Finding the biaxial strain in the (001) plane at which PtSn4 (Ccce) attains a target mean nearest-neighbour distance

I searched for the biaxial strain in the (001) plane at which the calculated mean nearest-neighbour distance of PtSn4 (Ccce) equals 2.814 Å within 0.001 Å. All runs used r2SCAN in VASP 6.6.1. Only a fixed set of settings could be run, namely 0, +0.5, +1 and +1.5 %.

The starting point was 0 %, where the value came out as 2.803 Å. The last result was too low, and because stretching a crystal usually moves its atoms apart, the following run used +0.5 %. It returned 2.808 Å. A linear estimate from the last two results puts the target near +1.10 %. I used the closest available setting, +1 %, which gave 2.814 Å. With this value inside the tolerance, I ended the search, having made three runs.